Locating a prescribed mean nearest-neighbour distance within crystals that contain silicon

Among 13 crystals that contain silicon, the search looks for a mean nearest-neighbour distance of 2.0560 Å, allowing 0.0300 Å. Each candidate is calculated separately with r2SCAN in VASP. The mean atomic mass of every candidate is already known and is listed below.

| candidate | mean atomic mass (u) |
|---|---|
| SiSn5 (P3m1) | 103.61 |
| NiPd3Si8 (Pm-3m) | 50.22 |
| SiC2 (P-3m1) | 17.37 |
| MoSiGe (I4mm) | 65.55 |
| Hf2CoNi3Si4 (C222) | 70.43 |
| MoSiN2 (P6_3/mmc) | 38.01 |
| BaSiSO6 (F-43m) | 32.61 |
| BaLaAuSi3 (Amm2) | 92.91 |
| ZrHfSi3Ge (Cm) | 71.10 |
| Na2PtSi2 (P-3m1) | 59.45 |
| BaSi2 (CdI2 type) | 64.50 |
| GaCuSiSe4 (I-4) | 68.18 |
| Ba2TiSiO6 (Fm-3m) | 44.66 |

The search is guided by earlier results for crystals that contain silicon, in which a higher mean atomic mass mostly came with a larger mean nearest-neighbour distance.

The search starts with NiPd3Si8, which gives 2.3963 Å. Since the value is above the target, the search moves to a lower mean atomic mass. BaSiSO6, at 32.61 u, yields 1.8460 Å. Linear estimate from the last two results: a mean atomic mass of about 39.33 u. The closest remaining candidate is MoSiN2, at 38.01 u. Result: 2.0391 Å. This crystal is the one sought, and the search stops after three runs.